## Finding the pressure that gives Ga4SeS3 (P3m1) a chosen lattice parameter c

We want the pressure at which Ga4SeS3 (P3m1) has a lattice parameter c of 15.024 Å, within 0.040 Å. To find it, runs are made with PET-OMat-S+D3(BJ) in UPET 0.3.1. Calculations can be run only at the following settings: 0, 1, 2 and 4 GPa.

At 0 GPa, the starting point, the result is 15.486 Å. As things stand the result is too high. We know that pressure usually shortens the lattice parameters, and this points towards 2 GPa. That setting gives 15.047 Å. Since this is close enough to 15.024 Å, the search ends at this point.